Which of 12 crystals that contain gallium has a band gap of 0.73 eV, within 0.07 eV? The band gap is calculated with PBEsol in VASP, one candidate at a time.

For every candidate the mean atomic mass is known in advance. It is given in the table below.

```
candidate    structure  mean atomic mass (u)
Zr4AlGaC2        P-6m2                 60.70
AlGa3Bi2SbP         Cm                100.86
Ga4As3P             Pc                 66.83
Ga2InSbAs2        Imm2                 87.64
AlGa3In4Sb8      I-4m2                104.34
AlGaIn2O6           Pm                 42.23
AlGaHgS4            P2                 60.79
Ga2InAsP2           Cm                 65.19
ZnGa2O4         spinel                 38.40
Ga2CdS4           Cccm                 54.30
Hf2GaPt           Pmmm                155.45
AlGaS3              Cm                 38.58
```

For crystals that contain gallium, earlier results suggest that mean atomic mass and band gap move in opposite directions: a higher mean atomic mass usually means a smaller band gap. This is how the candidates are chosen. For AlGaIn2O6, the first candidate, the result is 1.27 eV. That is above the target, so the next candidate has a higher mean atomic mass: Ga4As3P, at 66.83 u. It gives 0.72 eV. This crystal is the one that was looked for, so the search stops here.